For Al4AsP3 (R3m), the shear strain between [0001] and [11-20] was sought at which the minimum direct gap equalled 1.992 eV to within 0.010 eV. The minimum direct gap was calculated with PBE+D3(BJ) using CP2K 2026.2. Runs were possible only at the following settings: 0, +1.5, +3 and +4.5 %.

A first calculation was carried out at +1.5 % and gave 2.216 eV. This was higher than the target. A single result did not show in which direction to move, so the calculation was repeated at +4.5 %, which gave 1.998 eV. As this was within the tolerance, the search stopped at that point.